The aim is to find, among 10 crystals that contain selenium, a crystal whose minimum direct gap is 3.179 eV within 0.080 eV. We use HSE06 in PySCF and calculate one candidate at a time. We took the structures as relaxed with PBEsol and did not relax them again.

For guidance, the table below gives the known mean atomic mass of each candidate.

```
candidate,structure,mean atomic mass (u)
Pb2SeS,R-3m,131.36
CdHgSeS,R3m,106.01
ZnHgSe2,P6_3mc,105.98
Ca4Te3Se,Pm-3m,77.76
ZnCdSe2,P3m1,83.93
K2Se,antifluorite,52.39
Cd3HgSeS3,Pm,89.12
SrHfSe3,cubic perovskite,100.60
Cd3Te2Se,I-4m2,111.90
HgSe,P3_121,139.78
```

For crystals that contain selenium, earlier results suggest that as the mean atomic mass rises, the minimum direct gap tends to fall. That helps in choosing which candidate to try.

Our first choice is Cd3Te2Se, with a result of 1.212 eV. We need a higher value, so we choose K2Se with its lower mean atomic mass of 52.39 u. It gives 3.139 eV. This is the crystal we were after, which ends the search after two runs.